**Matching a desired longitudinal speed of sound within a set of crystals that contain selenium**

The question here is which of 14 crystals that contain selenium has a longitudinal speed of sound of 4.333 km/s, to within 0.050 km/s. I calculated the longitudinal speed of sound of the candidates one after another with Stillinger-Weber, using LAMMPS.

Table 1 lists the mean nearest-neighbour distance of each candidate, taken from earlier calculations.

```json
[
  {"candidate": "Zn2HgSeS2 (P3m1)", "mean nearest-neighbour distance (Å)": 2.41},
  {"candidate": "Cd4Te2SeS (Pm)", "mean nearest-neighbour distance (Å)": 2.62},
  {"candidate": "Cd8Te6SeS (Cm)", "mean nearest-neighbour distance (Å)": 2.69},
  {"candidate": "Zn2CdHg3Se6 (P3m1)", "mean nearest-neighbour distance (Å)": 2.53},
  {"candidate": "Cd3Hg3SeS5 (P3m1)", "mean nearest-neighbour distance (Å)": 2.54},
  {"candidate": "Hg2SeS (P6_3mc)", "mean nearest-neighbour distance (Å)": 2.56},
  {"candidate": "Zn8TeSe3S4 (P3m1)", "mean nearest-neighbour distance (Å)": 2.40},
  {"candidate": "Zn2Hg2SeS3 (R3m)", "mean nearest-neighbour distance (Å)": 2.41},
  {"candidate": "Cd3Hg3Te4Se2 (P3m1)", "mean nearest-neighbour distance (Å)": 2.71},
  {"candidate": "Hg5Se4S (I-4m2)", "mean nearest-neighbour distance (Å)": 2.61},
  {"candidate": "Hg3TeSe2 (P3m1)", "mean nearest-neighbour distance (Å)": 2.66},
  {"candidate": "Cd2Hg3Te2Se3 (R3m)", "mean nearest-neighbour distance (Å)": 2.67},
  {"candidate": "Hg4TeSe2S (Pm)", "mean nearest-neighbour distance (Å)": 2.60},
  {"candidate": "Zn2Cd3Hg3Se8 (Cmm2)", "mean nearest-neighbour distance (Å)": 2.54}
]
```

I chose candidates using a trend seen in earlier results for crystals that contain selenium: those with a larger mean nearest-neighbour distance mostly have a lower longitudinal speed of sound.

1. I started the search with Hg2SeS, whose longitudinal speed of sound came out as 3.313 km/s.
2. Since the result is below the target, the next candidate was Zn8TeSe3S4, with a smaller mean nearest-neighbour distance of 2.40 Å. This gave 5.352 km/s.
3. Since the result is above the target, the next candidate was Cd3Hg3SeS5, with a larger mean nearest-neighbour distance of 2.54 Å. This gave 4.015 km/s.
4. A straight line through the last two results puts the target at a mean nearest-neighbour distance of about 2.51 Å. Of the remaining candidates, Zn2CdHg3Se6 comes closest, at 2.53 Å, and it gave 3.532 km/s.
5. The result for Zn2CdHg3Se6 moved away from the target, contrary to the rule of thumb, so the mean nearest-neighbour distance is evidently not all that matters. I continued the search nonetheless. With the result too low, I selected Zn2HgSeS2, which has a smaller mean nearest-neighbour distance of 2.41 Å. It yielded 4.349 km/s.

This agrees with 4.333 km/s within the tolerance, so no further candidates needed to be examined.